This search looks for an effective hole mass of 0.484 mₑ, within 0.030 mₑ, among 11 crystals of space group C2/m, calculating one candidate at a time with PBEsol in FLEUR MaX-R8.1. Structures come from a prior relaxation with r2SCAN.

Earlier calculations provide these band gaps for the candidates:

```
candidate,band gap (eV)
Li2ScSbS4,1.08
Sc4AlInN6,0.88
Ca6Si2SO,0.61
Li2YScS4,1.58
Li2ScAsS4,1.51
Mg5Zn2O7,2.95
Lu2ScAlO6,3.82
LaSc4InN6,0.83
KTl2Bi3S6,0.79
Li2ScBiS4,1.54
Sc6AlInN8,0.54
```

Earlier results for crystals of space group C2/m show that a larger band gap mostly goes with a larger effective hole mass. This guides the choice.

1. First calculated is Ca6Si2SO: 0.206 mₑ.
2. Too low, so the search moves to a larger band gap and takes Li2ScSbS4 (1.08 eV), which yields 0.576 mₑ.
3. Drawing a straight line through the two latest points gives a band gap near 0.96 eV, so Sc4AlInN6 (0.88 eV) is next. It gives 0.488 mₑ.

This crystal is the one sought, and the search ends.